## Finding a target shear modulus among crystals of space group Amm2

Using PET-OMAD-S+D3(BJ) in UPET 0.3.1, we calculate the shear modulus of candidates from a set of 11 crystals of space group Amm2, one at a time, until one lies within 1.0 GPa of 39.1 GPa.

The table below lists the mean nearest-neighbour distance of each candidate, taken from earlier calculations.

```
candidate,mean nearest-neighbour distance (Å)
Al4As3P,2.394
Al2B2AsP3,2.101
Sc2Al3GaN6,2.010
AlGa3BiAs3,2.461
Al8Sb6AsP,2.514
Ga4In4As3P5,2.413
Ga4As3P,2.380
In4As3P,2.567
Al4AsP3,2.358
MgZnCd2Se4,2.494
Zn2Cu4SiGeSe8,2.339
```

Earlier results for crystals of space group Amm2 show that those with a larger mean nearest-neighbour distance mostly have a lower shear modulus. We use this to guide the choice. Our first candidate, Al4AsP3, gives a shear modulus of 40.2 GPa. We are above the target. The next crystal, Ga4As3P, has a larger mean nearest-neighbour distance (2.380 Å) and gives 39.5 GPa. This is the crystal we were looking for, so the search stops here.